## LaAlO3 (cubic perovskite): density controlled by share of La replaced by Y

To locate the share of La replaced by Y that brings the density of LaAlO3 (cubic perovskite) to 5.273 g/cm³ (tolerance 0.050 g/cm³), we carried out a series of PBE calculations with Quantum ESPRESSO. Calculations are available only at the following settings: 0, 25, 50, 75 and 100 %.

The first run, at 25 %, gives 6.130 g/cm³.

This is too high, and since the direction of change is not yet known, a second run was made at 50 %. It gives 5.864 g/cm³.

The last step went in the right direction but not far enough, so the next run was made further on, at 75 %. It gives 5.587 g/cm³.

The direction was correct but the step too small, and a further run at 100 % yields 5.298 g/cm³.

This agrees with the target of 5.273 g/cm³ within the tolerance, and the search ends after four runs.